To find which of 13 crystals of space group I-4 has a volume per atom of 23.9 Å³ within 0.6 Å³, candidates are calculated one at a time with PET-MAD-S 1.6 in UPET. For each candidate, the mean atomic mass is already known:

| candidate | mean atomic mass (u) |
|---|---|
| AlIn2BN4 | 40 |
| YTlGe2N4 | 62 |
| In2HgSe4 | 107 |
| ZnBeSn2As4 | 76 |
| Zn2GeSnAs4 | 78 |
| Cr2AgBiO8 | 46 |
| AlGaIn2P4 | 56 |
| WMoPb2O8 | 69 |
| Al2AsPO8 | 24 |
| CsLiWO4 | 55 |
| SiSnPb2As4 | 108 |
| Ga5Sb4As | 91 |
| AlGa4As5 | 68 |

The choice is guided by a trend seen in earlier results for crystals of space group I-4: those with a higher mean atomic mass mostly show a larger volume per atom.

For the first candidate, SiSnPb2As4, the result is 28.0 Å³.

That is too high, so a crystal with a lower mean atomic mass comes next: Ga5Sb4As, whose mean atomic mass is 91 u. It gives 27.6 Å³.

To bring the value down, a crystal with a lower mean atomic mass is chosen: Zn2GeSnAs4, at 78 u. It gives 23.9 Å³.

That matches the target of 23.9 Å³, and the search stops with this crystal.